# A target minimum direct gap among crystals that contain oxygen

Among 11 crystals that contain oxygen, we search for one with a minimum direct gap of 4.01 eV within 0.10 eV, calculating each candidate separately with HSE06@PBE in GPAW. The crystal structures had been relaxed with PBEsol before these calculations. The candidates and their known mean atomic masses are listed in the table.

| candidate | structure | mean atomic mass (u) |
|---|---|---|
| ZnBe2Cd3O6 | P1 | 43 |
| Sr2PtSO6 | C2/m | 50 |
| RbTaO3 | C2/m | 63 |
| LiH2BrO | Cmcm | 21 |
| KNbO3 | cubic perovskite | 36 |
| Rb3NbO8 | I-42m | 40 |
| NaNbO3 | R3m | 33 |
| ZrPbSeO2 | P4/mmm | 82 |
| Na2PbO2 | P2_12_12_1 | 57 |
| ZrSiO4 | P2 | 31 |
| Zr2SiGeO8 | Pmm2 | 34 |

Among crystals that contain oxygen, a higher mean atomic mass has mostly come with a smaller minimum direct gap in earlier results. The search used this to decide which candidate to try.

The first candidate is ZrPbSeO2, and its minimum direct gap comes out as 1.46 eV. Since the value is too low, the next candidate is Na2PbO2, with a lower mean atomic mass of 57 u. Its result is 3.35 eV. A linear estimate from the last two results points to a mean atomic mass of about 48 u. The closest remaining candidate is Sr2PtSO6, with 50 u, which gives 4.05 eV. The result matches the target of 4.01 eV within the tolerance, so this crystal is the one sought.